Which of these 12 crystals of space group Pm reaches a longitudinal speed of sound of 4.408 km/s? A miss of up to 0.100 km/s is allowed. We compute the longitudinal speed of sound of one candidate after another, using SevenNet-0 in SevenNet 0.13.0.

The table below gives the known mean atomic mass of each candidate.

```
candidate      mean atomic mass (u)
Ni6Pd2SiGe7                   68.84
Al6Sb2AsP3                    47.77
Zr2HfWSi4                     82.14
CoPtSiGe                      88.68
Ga6Sb2AsP3                    69.14
HfCo2PtSi4                    75.47
Sc2GaSbTe5Se                  99.84
Cd4Hg4SeS7                    97.21
ScBiSb2Te3Se3                111.72
MnZnCo2F8                     32.51
In6Sb2AsP3                    91.69
HfCo2Si4Ge                    60.17
```

Earlier work on crystals of space group Pm helps here. In those crystals, the longitudinal speed of sound mostly falls as the mean atomic mass rises. So we pick candidates accordingly.

1. Zr2HfWSi4 comes first. Its longitudinal speed of sound is 5.277 km/s.
2. This is above the target. Next comes Cd4Hg4SeS7, whose mean atomic mass is higher: 97.21 u. It gives 3.331 km/s.
3. Drawing a straight line through the last two results suggests a mean atomic mass of about 88.87 u. Next is CoPtSiGe, which comes nearest with 88.68 u. It returns 4.464 km/s.

That matches 4.408 km/s. The search ends after three runs.